**Setting the density of states near the Fermi level of NiSi2 (fluorite) through the share of Ni replaced by Ru**

At which share of Ni replaced by Ru does the density of states near the Fermi level of NiSi2 (fluorite) reach 0.59 states/eV per atom, within 0.02 states/eV per atom? We answer this with r2SCAN calculations in VASP. The crystal structures were relaxed beforehand with PBEsol. Calculations can be done at 0, 50, 75 and 100 % only.

We start at 50 %. The result is 0.30 states/eV per atom. This lies below the target. A second setting, 75 %, is tried to find the direction. The result is 0.43 states/eV per atom. The step helped but was not enough. A run further on, at 100 %, gives 0.59 states/eV per atom. This is within the tolerance, so the search ends.